**Memo: biaxial strain in the (100) plane needed to reach a target volume per atom for ZrTiSi4 (Amm2)**

This memo reports a search for the biaxial strain in the (100) plane at which ZrTiSi4 (Amm2) has a volume per atom of 15.139 Å³, to within 0.050 Å³. All runs use MACE-MPA-0 in MACE. Only the following settings can be checked: -3.6, -2.4, -1.2 and 0 %.

A first calculation at 0 % returns 15.523 Å³.

Current result: too high. It is known that stretching a crystal usually gives it more volume. That points to -1.2 %, which gives 15.262 Å³.

The trend is right but the step was too small, so -3.6 % was tried next, giving 14.768 Å³.

The runs at -3.6 % and -1.2 % fall on either side of the target. At -2.4 %, in between, the value is 15.009 Å³.

No available setting meets the target. Neighbours -2.4 % and -1.2 % bracket 15.139 Å³, yet both miss the tolerance. Closest: -1.2 %, at 15.262 Å³. Linear interpolation puts the target at about -1.8 %.